This search looks for the biaxial strain in the (001) plane at which the elastic constant C11 of Si2GeSn (P-4m2) equals 140 GPa, to within 1 GPa. All runs are done with PBEsol in Quantum ESPRESSO. A run can be set up at -1.5, -1, -0.5 and 0 %, but not at any other setting.

A first run at 0 % gives 136 GPa.
An end setting was tried first, and the value it gave lies below the target. The remaining candidates are therefore all on one side. -0.5 % is next and yields 140 GPa.
This is within the tolerance, and the search ends after two runs.